The aim is to find, among 10 crystals of space group R3m, one with a volume per atom of 19.6 Å³, within 0.5 Å³. Candidates are calculated one after another with PBEsol in VASP 6.6.1. The table below gives the mean atomic mass of each candidate, known in advance.

| candidate | mean atomic mass (u) |
|---|---|
| SiPbC2 | 65 |
| AlGa3InAs5 | 73 |
| Hf2CoAuSn2 | 142 |
| Ti3Nb2CN4 | 40 |
| Si3Sn2Pb2C3 | 77 |
| SrZrPd2Bi2 | 135 |
| GeSb2Te3Se | 111 |
| Ga4InSbN4 | 57 |
| NbGaCS | 52 |
| TaMoN | 97 |

Among crystals of space group R3m, a higher mean atomic mass mostly goes with a larger volume per atom, according to earlier results. The search uses this as a guide.

1. First comes NbGaCS, with a volume per atom of 13.4 Å³.
2. Too low. The search moves to a higher mean atomic mass and takes TaMoN (97 u). Its result is 12.5 Å³.
3. For TaMoN the value went the wrong way, contrary to the rule of thumb. The mean atomic mass alone does not decide the outcome, and the search continues. Since the value is too low, Hf2CoAuSn2 is chosen next for its higher mean atomic mass, 142 u. It gives 19.9 Å³.

The result meets the target value 19.6 Å³. This crystal is the one sought, found after three runs.